At what biaxial strain in the (110) plane does CaTl2Si2 (P4mm) reach a volume per atom of 29.60 Å³, to within 0.04 Å³? To find out, we run PBE calculations in GPAW at several settings. You can choose from -1, -0.5, 0, +0.5 and +1 %. Other settings cannot be run.

Our first setting is +1 %, which gives 30.39 Å³. We know that stretching a crystal usually gives it more volume. With the current value too high, the workflow steps to +0.5 % and obtains 30.18 Å³. Going by a straight line through the two latest results, the target should be at roughly -0.88 %. So we take -1 %, the nearest available, and obtain 29.58 Å³. That is close enough to 29.60 Å³, and the search ends after three runs.